**Finding a target mean nearest-neighbour distance among crystals of space group R3m**

The goal is a crystal with a mean nearest-neighbour distance of 2.5887 Å. A deviation of up to 0.0200 Å is accepted. There are 16 crystals of space group R3m to choose from. We calculate them one by one with PET-OMAD-S in UPET.

The known mean atomic mass of the candidates is as follows.

```
candidate      mean atomic mass (u)
Cd4Hg4Te3Se4S                123.92
AlGa2In2P5                    55.09
Al7Sb3As4                     60.99
In5Sb2P3                      91.05
Al2B3As5                      46.10
Ga3In2As2P3                   68.16
ScAlN2                        24.99
ZrTaSiC                       78.07
Si5Pb3                        95.25
Cd2TeS                        96.12
CdGeP2                        61.75
SnPb4TeSe4                   139.10
Cd2PCl                        72.81
Al5In2Sb2As5                  70.19
CdSnAs2                       95.24
NbSnC2                        58.91
```

Among crystals of space group R3m, earlier results link a higher mean atomic mass to a larger mean nearest-neighbour distance in most cases. This guides the search.

The search begins with Al2B3As5, which gives a mean nearest-neighbour distance of 2.1472 Å. The value falls short of the target. A higher mean atomic mass is called for. Si5Pb3 has 95.25 u and gives 2.4873 Å. Since the result is too low, Cd4Hg4Te3Se4S comes next. Its mean atomic mass of 123.92 u is higher. The calculation gives 2.6436 Å. This lies above the target. We therefore try Cd2TeS, whose mean atomic mass is lower, at 96.12 u. Its result is 2.5957 Å. This crystal meets the target of 2.5887 Å. No more candidates need testing.